## Locating a crystal with a specified lattice parameter a among crystals with the Heusler structure

The question was which of 13 crystals with the Heusler structure had a lattice parameter a of 6.5752 Å, within 0.0400 Å. The lattice parameter a was calculated for one candidate at a time with rev-vdW-DF2 in CP2K. The search made use of the mean atomic mass, known for every candidate, as listed in the following table.

```
candidate  mean atomic mass (u)
Ru2SiAs                   76.29
ScGaPd2                   81.88
LiIn2Ir                  107.20
Lu2TlAg                  165.55
CuAg2Sn                   99.50
Ti2AlMo                   54.67
LiPd2Sn                   84.62
LiMgPd2                   61.02
CuHg2Sn                  145.86
ScInPd2                   93.15
ScAlPd2                   71.19
Sc2ZnPd                   65.43
CuAu2Sn                  144.05
```

Among crystals with the Heusler structure, earlier results had shown that a higher mean atomic mass was mostly accompanied by a larger lattice parameter a. I used this to choose the next candidate. First, LiMgPd2 was calculated, with a result of 6.1818 Å. As the result lay below the target, CuAg2Sn was taken next for its higher mean atomic mass of 99.50 u, and it gave 6.6322 Å. A straight line through the last two results gave about 94.63 u for the mean atomic mass at the target. The candidate left closest to this was ScInPd2, at 93.15 u, and it gave 6.5539 Å. This crystal therefore matched the target of 6.5752 Å, and the search was complete after three runs.